**Locating the pressure at which SnS2 (CdI2 type) reaches a set c-axis phonon-limited electron mobility at 300 K**

Target: a c-axis phonon-limited electron mobility at 300 K of 116.7 cm²/(V s) for SnS2 (CdI2 type), give or take 9.0 cm²/(V s). The setting to find is the pressure. Calculations are done with PBE+D3(BJ) in Quantum ESPRESSO. For the mobility, the bands were fitted to HSE06 in VASP, and the electron–phonon couplings come from a GGA in Quantum ESPRESSO. The available settings are 0, 1.5, 3, 4.5 and 6 GPa. There are no runs at any other setting.

At 4.5 GPa, the result is 202.2 cm²/(V s). That is too high, and one run does not tell us which way to go. So a second run at 1.5 GPa: it gives 114.3 cm²/(V s). That is within the tolerance, so the search stops here. For exactly 116.7 cm²/(V s), interpolation between runs gives about 1.58 GPa.